### Finding the right pressure for the density of RbPbI2Br (P4/mmm)

The density of RbPbI2Br (P4/mmm) should come to 4.977 g/cm³, within 0.040 g/cm³. The question is which pressure achieves this, and PET-OMAD-S calculations in UPET settle it. Runs were possible at a fixed set of values, namely 0, 1, 2, 3 and 4 GPa.

At 1 GPa, the first calculation yields 4.794 g/cm³. So far the value is too low. Physics tells us that pressure raises the density. That points the search toward 3 GPa. The run there gives 5.167 g/cm³. Following a straight line through the last two points leads to about 2.0 GPa. The nearest setting on offer is 2 GPa, and it yields 4.991 g/cm³. It lies within the tolerance of the target. No further run is needed.